### Dependence of the density of V (bcc) on the pressure

The question here is which pressure gives V (bcc) a density of 6.67 g/cm³, within 0.01 g/cm³. It is answered by a series of PBEsol calculations in GPAW 26.7.0. Calculations are available only at the settings 0, 1.5, 3 and 6 GPa.

The initial run is made at 3 GPa and gives 6.58 g/cm³.

At this stage the value was too low. It is known that pressure raises the density. The search therefore turned to 6 GPa, and the result was 6.67 g/cm³.

Since this value is within the tolerance of the target value, no further runs are needed.